We want to find the pressure at which Zr3HfS8 (I-42m) has a lattice parameter a of 6.2251 Å, to within 0.0010 Å. The calculations are done with r2SCAN in the unnamed code. Keep in mind that calculations are possible at 0, 0.5, 1 and 1.5 GPa and at no other settings.

The starting point is 0 GPa, with a result of 6.2358 Å. Known from physics: pressure usually shortens the lattice parameters. With the current value too high, the search moves to 1 GPa and obtains 6.2163 Å. Drawing a straight line through the last two results, we expect the target near 0.55 GPa. The closest setting we can use is 0.5 GPa. It gives 6.2258 Å. This lies within the tolerance around the target of 6.2251 Å, so the search ends after three runs.